At which biaxial strain in the (001) plane does the maximum zone-centre phonon frequency without LO shift of Sn (I4_1/amd) come to 116.3 cm⁻¹, within 0.8 cm⁻¹? Calculations with r2SCAN, carried out in the unnamed plane-wave code, are used to answer this. Runs are possible at 0, +0.8, +1.6 and +2.4 %, and at no intermediate or other setting.

Starting at 0 %, the calculation gives 127.2 cm⁻¹. The first run, at the extreme setting, gave a value that was too high, which leaves only one direction open. The run at +0.8 % comes next and yields 121.7 cm⁻¹. Drawing a straight line through the last two points puts the target near +1.59 %. The next run is therefore made at +1.6 %, the nearest available setting, and gives 116.3 cm⁻¹. This is within the tolerance, and the search ends here.